Which of 12 crystals that contain silver has an elastic constant C12 of 108 GPa, within 4 GPa? To answer this, the elastic constant C12 is calculated candidate by candidate at the WC level using SIESTA. The table below gives the formation energy of each candidate, taken from previous calculations.

```
candidate,formation energy (eV/atom)
Ba3AgN (P6_3/mmc),-0.4995
Ag3Au (Cu3Au type),-0.0448
Na7AgO4 (R-3m),-0.9892
LiAgSnSb2 (P-4m2),-0.1008
BaAg2Se2 (I4/mmm),-0.9612
InAgS2 (R-3m),-0.4474
Ag3Sn (Cu3Au type),-0.0187
InAgSe2 (R-3m),-0.3499
CuAg3 (Cu3Au type),0.0803
AgAu3 (Cu3Au type),-0.0474
GaAgTe2 (I-42d),-0.1551
InAgS2 (I-42d),-0.4805
```

The choice of candidates is guided by the observation, from earlier results for crystals that contain silver, that a higher formation energy tends to coincide with a higher elastic constant C12. For the first candidate, InAgSe2, the calculated elastic constant C12 is 52 GPa. As this falls short of the target, a crystal with a higher formation energy is chosen next: CuAg3, with 0.0803 eV/atom, which gives 117 GPa. Joining the two most recent results with a straight line indicates a formation energy of roughly 0.0207 eV/atom. Ag3Sn, at -0.0187 eV/atom, is the closest remaining choice and returns 91 GPa. On the basis of the results obtained and the rule guiding the search, the sought crystal is expected to have a formation energy between -0.0187 eV/atom and 0.0803 eV/atom. None of the remaining untested candidates falls within this interval, and the search therefore ends without a match after three runs. The closest result was obtained for CuAg3, at 117 GPa.